Goal: one of 11 crystals of space group P4/m that contain oxygen with a minimum direct gap of 0.579 eV, within 0.100 eV. Candidates are calculated singly with PBE in VASP. For each candidate, the formation energy from earlier calculations is:

| candidate | formation energy (eV/atom) |
|---|---|
| Sr2HfTiO6 | -3.2613 |
| Sr2ZrHfO6 | -3.3494 |
| Na2TaNbO6 | -2.5973 |
| Li2TaPO6 | -2.1647 |
| Li2VSbO6 | -1.8165 |
| Sr2ZrSnO6 | -2.7660 |
| Li2TaVO6 | -2.3760 |
| Li2TaNbO6 | -2.5744 |
| MoTe3O12 | -1.0177 |
| Li2TaSbO6 | -2.0878 |
| Sr2TiSnO6 | -2.6700 |

The choice follows what earlier results show for crystals of space group P4/m that contain oxygen, namely that the minimum direct gap tends to fall as the formation energy rises.

First I calculate Li2TaVO6 and get 1.035 eV. Too high, so I move to a higher formation energy and pick Li2TaSbO6 (-2.0878 eV/atom). The result is 2.446 eV. With Li2TaSbO6 the result went the wrong way, which shows that the formation energy is not the only factor. I carry on. To lower the result, we choose a higher formation energy. The candidate MoTe3O12 (-1.0177 eV/atom) gives 0.646 eV. With this crystal the search is complete after three runs.